Using PBEsol in Quantum ESPRESSO, candidates among 12 films with (11-20) faces that contain arsenic are calculated one by one until one has an electron affinity within 0.050 eV of 4.510 eV.

The band gap of each candidate is known from earlier calculations:

```
candidate	crystal structure	film	band gap (eV)
Al3Ga2AsP4(11-20)	R3m	5.8 Å	0.4
SrZn2SbAs(11-20)	P3m1	8.7 Å	0.7
Ga3In2SbAs4(11-20)	R3m	8.4 Å	0.9
Cd2AsCl(11-20)	P3m1	6.7 Å	1.0
Al4GaSb2As3(11-20)	R3m	8.3 Å	0.8
Al4InAs3P2(11-20)	R3m	4.0 Å	1.9
CaLiGaAs2(11-20)	P3m1	6.2 Å	0.7
Al2Ga2SbAs3(11-20)	R3m	8.2 Å	0.8
Al3GaBiAs3(11-20)	R3m	10.3 Å	0.3
Al3In2SbAs4(11-20)	R3m	6.3 Å	0.3
In2SbAs(11-20)	R3m	6.7 Å	0.2
GaIn4As3P2(11-20)	R3m	6.3 Å	0.4
```

Since earlier results for films with (11-20) faces that contain arsenic mostly pair a larger band gap with a smaller electron affinity, this trend directs the search.

Starting with Al3GaBiAs3(11-20), the result is 4.433 eV. The result lies below the target, so In2SbAs(11-20), whose band gap is smaller at 0.2 eV, is tried. It gives 4.536 eV. Match found. The search is complete after two runs.